Among 11 crystals of four elements, one with a formation energy of -0.461 eV/atom, within 0.050 eV/atom, is wanted. Calculations with WC in SIESTA treat one candidate at a time.

For each candidate, the volume per atom is already known from previous calculations. The table below shows these values.

```json
[
  {"candidate": "Sc4AlIn3N8 (Cm)", "volume per atom (Å³)": 11.5},
  {"candidate": "LiInSnSb2 (P-4m2)", "volume per atom (Å³)": 32.8},
  {"candidate": "Zr4Sn2CN (P-3m1)", "volume per atom (Å³)": 17.4},
  {"candidate": "GeBi2Te2Se2 (Imm2)", "volume per atom (Å³)": 30.8},
  {"candidate": "AlGaCu2S4 (I-4)", "volume per atom (Å³)": 18.5},
  {"candidate": "Cs4NiPdAs4 (C2/m)", "volume per atom (Å³)": 31.7},
  {"candidate": "Ba2ZrTiO6 (Amm2)", "volume per atom (Å³)": 13.6},
  {"candidate": "TiNbW2C4 (Pmm2)", "volume per atom (Å³)": 10.7},
  {"candidate": "Cd4TeSeS2 (Pm)", "volume per atom (Å³)": 27.9},
  {"candidate": "LaZn2InAs (P4/nmm)", "volume per atom (Å³)": 21.5},
  {"candidate": "Pb3TeSeS (P3m1)", "volume per atom (Å³)": 29.6}
]
```

In earlier results for crystals of four elements, the volume per atom and the formation energy mostly rise together, so a larger volume per atom points to a higher formation energy. This rule informs the choice.

We begin with Sc4AlIn3N8, which gives -1.302 eV/atom. The next candidate, AlGaCu2S4, has a larger volume per atom of 18.5 Å³, since the last result was too low. It gives -0.736 eV/atom. The last two results define a straight line. It reaches the target at a volume per atom of roughly 21.9 Å³, so LaZn2InAs, at 21.5 Å³, is next. Its value is -0.431 eV/atom. The tolerance is satisfied. The search ends with this crystal.